My aim was to find a crystal among 13 point defects in crystals that contain nitrogen with a change in volume per atom of 0.89 %, allowing a deviation of 0.10 %. Each candidate was calculated separately with SevenNet-0 in SevenNet.

From earlier calculations, I already knew the distance to the site's neighbours of each candidate. These values are listed here:

```
candidate   crystal structure                      defect  mean distance to neighbours (Å)
GaAlN2                   P3m1  Zn-doped, cell of 36 atoms                            2.023
Ta6C2N                   P312   B-doped, cell of 27 atoms                            2.253
AlIn5N6                  P3m1   S-doped, cell of 36 atoms                            2.531
Al5GaN6                  P3m1                       5% Si                            1.807
V2W2MoC3N2                 Cm                     11.1% S                            2.321
MgSnN2                    R3m   O-doped, cell of 28 atoms                            2.100
Sc2GaIn2N5                 Cm   O-doped, cell of 30 atoms                            2.368
B2PN                      R3m  Si-doped, cell of 28 atoms                            1.758
Zr2CN                    R-3m                       25% B                            2.366
GaAl3N4                  P3m1   O-doped, cell of 32 atoms                            2.006
YIn3N4                  Pm-3m  Ge-doped, cell of 32 atoms                            2.612
TaRuN                  P4/nmm   C-doped, cell of 24 atoms                            2.187
Zr3CN2                  P-6m2  Cl-doped, cell of 36 atoms                            2.517
```

Earlier results for point defects in crystals that contain nitrogen show that those with a larger distance to the site's neighbours mostly have a larger change in volume per atom. I used this to guide my choice. I began the search with Zn-doped GaAlN2 and obtained 0.62 %. This was too low, so I chose a crystal with a larger distance to the site's neighbours next: O-doped MgSnN2, whose distance to the site's neighbours is 2.100 Å. It gave -0.38 %. The result of O-doped MgSnN2 went against the trend I had assumed, which means the distance to the site's neighbours does not explain everything. I continued with the remaining candidates. To bring the result up, I went to V2W2MoC3N2 with 11.1% S, which has a larger distance to the site's neighbours (2.321 Å). Its result was 2.79 %. Using the last two results for a linear estimate, I expected the target at a distance to the site's neighbours of about 2.189 Å. Among the remaining crystals, C-doped TaRuN with 2.187 Å was the nearest, and its result was -0.01 %. A linear estimate from the last two results pointed to a distance to the site's neighbours of about 2.230 Å. I picked B-doped Ta6C2N, with 2.253 Å, as the closest remaining crystal and obtained 0.80 %. This crystal matches the target of 0.89 % within the tolerance, which ended my search.